The goal is a band gap of 2.21 eV for InAs (zinc blende), within 0.05 eV. We change the share of In replaced by Ga and calculate the band gap with PBE0, using PySCF. The crystal structures were relaxed beforehand with another method, LDA. You can run the calculation at 0, 25, 50, 75 and 100 %, but at no other setting.

We start at 25 %. The result is 1.31 eV. The value is too low. We do not yet know the direction. A second run at 75 % gives 1.76 eV. The result moved toward the target but did not reach it. So we go on to 100 % and get 2.21 eV. That meets the target of 2.21 eV. No more runs are needed.